To find the biaxial strain in the (10-10) plane for which the strain normal to the plane of Cd2AsI (R-3m) equals −1.68 % within 0.20 %, we run a series of PBEsol calculations in VASP 6.6.1. Runs are only possible at the following settings: -2, -1, +1 and +2 %.

Our first run is at −1 % and gives 0.99 %. So far the value is too high. Since a crystal that is stretched in a plane usually gets thinner across it, the next run moves to the side that this points to, with +2 %, and gives −1.79 %. The result falls within the tolerance, which completes the search in two runs.